The runs below search for the biaxial strain in its plane that gives Sb2Te3 (single layer) a maximum zone-centre phonon frequency without LO shift of 182.6 cm⁻¹, allowing 0.7 cm⁻¹ either way. They were done with PBE+D4 in VASP. The data set contains runs for -2, -1, 0, +1 and +2 %, and for no other settings.

The first run, at +1 %, gives 175.5 cm⁻¹. Since the value is too low and the direction is not yet known, a second run is made at +2 %. The result is 171.3 cm⁻¹. Drawing a straight line through the last two results puts the target near -0.7 %. The closest setting that can be used is -1 %, and it gives 182.3 cm⁻¹. This is within the tolerance, and the search ends after three runs.